Matching a wanted band gap within crystals that contain tellurium

Target: a band gap of 1.454 eV, with a tolerance of 0.090 eV, from a pool of 15 crystals that contain tellurium. We calculate candidates one by one with r2SCAN in VASP. The mean atomic mass of each candidate is already known and listed here.

| candidate | mean atomic mass (u) |
|---|---|
| ZnTeO4 (P2/c) | 42.83 |
| AlIn3Ag4Te8 (C2) | 113.98 |
| Sn4Te2SeS (P4/mmm) | 105.13 |
| WMo2TeO12 (P4) | 43.46 |
| Zn7Hg2Te6S3 (Cm) | 95.59 |
| Cd4HgTe5 (I-4) | 128.82 |
| Mg3TeSe2 (P3m1) | 59.74 |
| AlAgTeS (I2_12_12_1) | 73.63 |
| InAuTe2 (I-42d) | 141.75 |
| ZnPbTeS (R3m) | 108.06 |
| Sb2As2Te3Se3 (Pm) | 101.31 |
| Li4TeSeO8 (Amm2) | 25.88 |
| Zn4Te3Se (P-43m) | 90.41 |
| InGe4Bi3Te10 (Pm) | 128.24 |
| Sc2TeS2 (Immm) | 56.33 |

Among crystals that contain tellurium, a higher mean atomic mass has mostly gone with a smaller band gap in earlier results. That guides which candidate we try. The first calculation, for Cd4HgTe5, gives a band gap of 0.802 eV. That is too low, so the next pick has a lower mean atomic mass: Sn4Te2SeS, at 105.13 u. It gives 0.000 eV. The result for Sn4Te2SeS moved away from the target, against the rule of thumb, so mean atomic mass is not all that counts. We continue. Since that is too low, we choose WMo2TeO12, with a lower mean atomic mass of 43.46 u, and obtain 0.998 eV. Too low. We move to a lower mean atomic mass and take Li4TeSeO8, with 25.88 u, which gives 3.293 eV. A linear estimate through the last two points suggests a mean atomic mass near 39.97 u. ZnTeO4, with 42.83 u, is the nearest candidate left, and it gives 1.455 eV. The search stops with this crystal, since it is the one we were looking for.